**Finding the right thickness of a film with (110) faces for a chosen density of states near the Fermi level in AlIr (CsCl type)**

The aim is to find the thickness of a film with (110) faces that gives AlIr (CsCl type) a density of states near the Fermi level of 0.397 states/eV per atom, within 0.020 states/eV per atom. This is worked out with a series of calculations using PBE in Quantum ESPRESSO. The crystal structures were relaxed beforehand with PBEsol, a different method from the one used for these values. Results can be obtained for 4.2, 6.3, 8.5 and 10.6 Å and nothing in between.

We start at 4.2 Å and get 0.730 states/eV per atom.

The opening run sat at one end of the range of settings, and its value was too high. With only one direction left to explore, we move to 6.3 Å, which produces 0.502 states/eV per atom.

The value is heading toward the target but falls short, so we push on to 8.5 Å, which gives 0.410 states/eV per atom.

With this result inside the tolerance, the search is complete after three runs.